## Screening crystals of space group Cm for a given Young's modulus

Here is how I searched 13 crystals of space group Cm for a Young's modulus of 99 GPa, to within 10 GPa. Each candidate was calculated separately with PET-OMAD-S in UPET.

For each candidate, the volume per atom is known from calculations done before:

| candidate | volume per atom (Å³) |
|---|---|
| Si5SnC2 | 16.156 |
| Zr2Hf3C2N3 | 11.897 |
| GaB2SbN2 | 15.127 |
| Al2In3SbAs4 | 27.200 |
| Al2Ga2SbN3 | 16.234 |
| Si7GeC2 | 15.723 |
| GaInS3 | 21.034 |
| Cu2SnS3 | 19.562 |
| CdHg2S3 | 25.116 |
| Si4GeSnPbC5 | 13.776 |
| Ta3W3C5 | 11.172 |
| HfTa2Nb2C5 | 11.196 |
| AlGaIn4AsP5 | 24.022 |

Earlier results for crystals of space group Cm show that those with a larger volume per atom mostly have a lower Young's modulus, so I used that to guide my choice.

The first candidate was HfTa2Nb2C5. Its Young's modulus is 385 GPa. That was too high. I tried GaInS3 next, with a volume per atom of 21.034 Å³, which is larger, and found 63 GPa. Following a straight line through the last two results, the target lies at a volume per atom of about 19.934 Å³. The nearest crystal left is Cu2SnS3 (19.562 Å³), and its result was 47 GPa. This didn't follow the rule: Cu2SnS3 took me further from the target. Evidently volume per atom doesn't decide everything, so I continued. As the last result was too low, the search moved to a smaller volume per atom and took Al2Ga2SbN3 (16.234 Å³), giving 106 GPa. So this is the crystal I was looking for, and I stopped after four runs.